To find the biaxial strain in the (001) plane giving Zr2HfCo6Si6 (C2/m) an in-plane stress of 5.81 GPa (tolerance 0.70 GPa), a series of r2SCAN calculations was run in VASP 6.6.1. Only the settings -1.6, -0.8, +0.8 and +1.6 % can be run.

Run 1 at +0.8 % gives 3.21 GPa.
Given that the present value is too low and that more stretching needs more tensile stress, the appropriate next setting is +1.6 %. It gives 6.15 GPa.
The result is within the tolerance, so no further runs are needed. Total: two runs.